Biaxial strain in the (001) plane as a control on the mean nearest-neighbour distance of Al2AsP (P-4m2)

The task is to find the biaxial strain in the (001) plane at which Al2AsP (P-4m2) has a mean nearest-neighbour distance of 2.3926 Å, to within 0.0010 Å. The calculations use GFN1-xTB in tblite. The choice of settings is limited to -1, 0, +1 and +2 %.

We start at -1 % and obtain 2.3848 Å. So far the result is too low. We know that stretching a crystal usually moves its atoms apart. This points to 0 % as the next setting, which gives 2.3921 Å. The value is close enough to the target, so the search ends after two runs.